To find where the minimum direct gap of SiC (R3m) equals 2.755 eV within 0.004 eV, we vary the strain along [1-100] under uniaxial stress and calculate each setting with PBEsol in VASP. We compute this quantity only at -3, -2, -1 and 0 %.

A first calculation at 0 % gives 2.836 eV. The search starts at one end of the range, where the value turns out too high. The remaining settings all lie on one side, and the run with −1 % returns 2.817 eV. Moving further, to −2 %, gives 2.791 eV, as the previous step went the right way but stopped short of the target. From a linear estimate, the target lies at about −3.4 %. The nearest setting we can use is −3 %, and it yields 2.755 eV. The result meets the tolerance, and no further runs are needed.